**Value of the thickness of a hydrogen-capped film with (001) faces for a chosen ionisation energy in SiGe (Pmma)**

The task is to find the thickness of a hydrogen-capped film with (001) faces at which SiGe (Pmma) has an ionisation energy of 5.270 eV, within 0.040 eV, using PBE in VASP. Calculations are available only at the following settings: 5.6, 11.2, 16.8 and 22.4 Å.

The first run, at 22.4 Å, gives 4.548 eV.
A value that is too low at an extreme setting leaves one direction open. The search moves to 16.8 Å, which gives 4.634 eV.
The last step went the right way but not far enough, so the next run is at 11.2 Å. It gives 4.819 eV.
Moving further in the same direction, the run at 5.6 Å gives 5.262 eV.
The target of 5.270 eV is thus met within the tolerance, and the search stops here.